Calculations with VASP 6.6.1 at the r2SCAN level are used to find the share of Ge replaced by Si at which Cu2Ge (P4/nmm) has a density of 7.170 g/cm³ ± 0.070 g/cm³. No runs are provided outside the set 0, 25, 50, 75 and 100 %.

A first calculation at 100 % gives 6.774 g/cm³. After the first run, at a boundary setting, the value fell short of the target. The search continues on the one remaining side with 50 %, which yields 7.483 g/cm³. A linear estimate based on the last two runs gives 72 %. The closest available setting is 75 %. It yields 7.134 g/cm³. This is within the tolerance, and the search ends.